# Search over pressure for the wanted shortest interatomic distance of Cu2ZnSnSe4 (I-42m)

The question for Cu2ZnSnSe4 (I-42m) is at which pressure its shortest interatomic distance reaches 2.207 Å, within 0.010 Å. We are answering it with PBE calculations in the unnamed plane-wave code. The available settings are 0, 3, 7, 15 and 30 GPa, and nothing in between can be run.

At 0 GPa, the starting point, the result is 2.430 Å. So far the result is too high. Since pressure usually brings the atoms closer together, we moved to 7 GPa next, and that gave 2.349 Å.

The linear estimate from the two most recent runs is about 19.3 GPa, so we went to the nearest available setting, 15 GPa. That gives 2.288 Å. Drawing a straight line through the last two results puts the target near 25.6 GPa. We ran the closest available setting, 30 GPa, and got 2.212 Å. This meets the target of 2.207 Å within the tolerance, and the search is finished.

Below is the complete list of runs, kept in the order they were made.

| pressure (GPa) | shortest distance (Å) |
|---|---|
| 0 | 2.430 |
| 7 | 2.349 |
| 15 | 2.288 |
| 30 | 2.212 |